We look for the share of Mg replaced by Li that brings the distance to the site's neighbours of MgAl (P2/m) to 3.0634 Å (tolerance 0.0004 Å), using PBEsol in VASP 6.6.1. Runs are possible only at 0, 5.56, 8.33 and 16.67 %.

Starting at 16.67 %, the calculation returns 3.0584 Å. The first run uses the setting at one end of the range and gives a value that is too low. Only settings on one side remain, so 8.33 % comes next. It gives 3.0636 Å. That is within the tolerance. The search ends after two runs.